This section searches 16 crystals of the CsCl type for a transverse speed of sound of 3.826 km/s, with a tolerance of 0.100 km/s. The transverse speed of sound of each candidate is computed in turn with VASP at the PBEsol level. The following table gives the known mean atomic mass of every candidate.

```
candidate	mean atomic mass (u)
HfCu	121.0
ZrCu	77.4
TiFe	51.9
LuMg	99.6
TiRe	117.0
LiIn	60.9
TiCu	55.7
GdAg	132.6
WMo	139.9
ScPd	75.7
BeAu	103.0
MgHg	112.4
TiBe	28.4
FeRu	78.5
VMn	52.9
CsBr	106.4
```

Earlier results for crystals of the CsCl type show that those with a higher mean atomic mass mostly have a lower transverse speed of sound. This was used to guide the choice.

MgHg is calculated first. Its transverse speed of sound is 1.250 km/s. Since the value is too low, the next candidate should have a lower mean atomic mass. TiBe (28.4 u) is chosen and gives 4.490 km/s. From the last two results, a linear estimate gives roughly 45.6 u for the mean atomic mass. The candidate left that comes nearest is TiFe (51.9 u). It gives 3.824 km/s. The result matches the target of 3.826 km/s, so this is the crystal sought. The search took three runs.